Here the question is at what pressure the density of states near the Fermi level of Nb (bcc) comes to 1.38 states/eV per atom within 0.01 states/eV per atom, and it is answered by PBEsol calculations run in GPAW. Only the settings 0, 5, 10 and 15 GPa were accessible in the calculations.

Starting at 5 GPa, the calculation yields 1.45 states/eV per atom.

With the result too high and no direction yet known, a second calculation at 10 GPa gives 1.41 states/eV per atom.

A straight line through the last two runs reaches the target at about 13.8 GPa. The nearest available setting is 15 GPa, which gives 1.38 states/eV per atom.

That is close enough to 1.38 states/eV per atom, and the search concludes after three runs.